Among 10 crystals of space group Cm, we seek one whose minimum direct gap is 3.2 eV, to within 0.1 eV. Runs in Quantum ESPRESSO 7.5 with PBEsol give the minimum direct gap candidate by candidate. These calculations use structures relaxed earlier with PBE.

The mean atomic mass of every candidate is already known:

| candidate | mean atomic mass (u) |
|---|---|
| LiSbSe2 | 71.7 |
| GaAlN2 | 31.2 |
| AlGaInAs3 | 72.7 |
| AlGaInP3 | 50.7 |
| MgGe2PbN4 | 54.1 |
| Al3GaIn2N6 | 38.7 |
| Al3InO6 | 29.2 |
| AlGaInN3 | 42.3 |
| Al3SbAsP | 51.4 |
| Sc3InO6 | 34.6 |

For crystals of space group Cm, earlier results link a higher mean atomic mass to a smaller minimum direct gap in most cases. The search uses this to pick candidates.

The search begins with Al3GaIn2N6, whose minimum direct gap is 1.5 eV.

Since the value is too low, we choose GaAlN2, whose mean atomic mass is lower at 31.2 u. Its result is 2.7 eV.

The result falls short of the target. We move to a lower mean atomic mass and pick Al3InO6 (29.2 u), which gives 3.2 eV.

This crystal meets the target of 3.2 eV. The search ends after three runs.